Screening crystals with the wurtzite structure by minimum direct gap

The task is to find, among 14 crystals with the wurtzite structure, one with a minimum direct gap of 2.605 eV ± 0.200 eV. Candidates are calculated one by one with r2SCAN+D3(BJ) in GPAW. All calculations start from structures relaxed with PBEsol.

The mean atomic mass of each candidate is already known:

| candidate | mean atomic mass (u) |
|---|---|
| ZnO | 40.7 |
| AlN | 20.5 |
| InP | 72.9 |
| ZnS | 48.7 |
| AlP | 29.0 |
| CdSe | 95.7 |
| InAs | 94.9 |
| GaP | 50.3 |
| GaN | 41.9 |
| AlSb | 74.4 |
| InSb | 118.3 |
| BeO | 12.5 |
| CdS | 72.2 |
| CdTe | 120.0 |

In crystals with the wurtzite structure, mean atomic mass and minimum direct gap mostly move in opposite directions, according to earlier results. So a higher mean atomic mass points to a smaller minimum direct gap. This guides the choice.

First comes AlSb, with a minimum direct gap of 1.410 eV. The value is too low. So the next pick is GaP, whose mean atomic mass is lower, at 50.3 u. It gives 1.812 eV. Since this falls short of the target, the search moves to a lower mean atomic mass. GaN has 41.9 u and gives 2.524 eV. This crystal meets the target of 2.605 eV. The search stops here.